Which of the crystals of three elements has the wanted maximum zone-centre phonon frequency without LO shift?

Using PET-MAD-S 1.6 in UPET, we search 14 crystals of three elements for one with a maximum zone-centre phonon frequency without LO shift of 156 cm⁻¹, allowing a deviation of 30 cm⁻¹. Candidates are calculated one at a time.

Earlier calculations give the volume per atom for every candidate, as shown in the following table.

| candidate | structure | volume per atom (Å³) |
|---|---|---|
| V6CN2 | P312 | 10.46 |
| Ge3Sn2Te5 | C2/m | 29.09 |
| Si7Ge3Sn2 | Cm | 22.90 |
| Li4CdP2 | R-3m | 19.18 |
| KBiF6 | P4_2/mcm | 17.50 |
| Hf5SiN8 | R-3m | 12.31 |
| K2Na3I5 | I4/mmm | 37.76 |
| Ge7SnPb4 | P3m1 | 30.14 |
| In4Te3S | Cmmm | 31.54 |
| Al6AsN5 | P3m1 | 12.22 |
| Ba2SbI | P4/mmm | 44.13 |
| YAlO3 | R-3c | 10.12 |
| SrSiN2 | P4/nmm | 12.56 |
| Si3Ge3N8 | C2 | 10.34 |

The choice of candidate is guided by earlier results for crystals of three elements, in which a larger volume per atom mostly came with a lower maximum zone-centre phonon frequency without LO shift. First, we calculate In4Te3S. The result is 300 cm⁻¹. Since the result is above the target, we look for a larger volume per atom. K2Na3I5, at 37.76 Å³, gives 165 cm⁻¹. K2Na3I5 gives 165 cm⁻¹, close enough to 156 cm⁻¹, and the search is complete.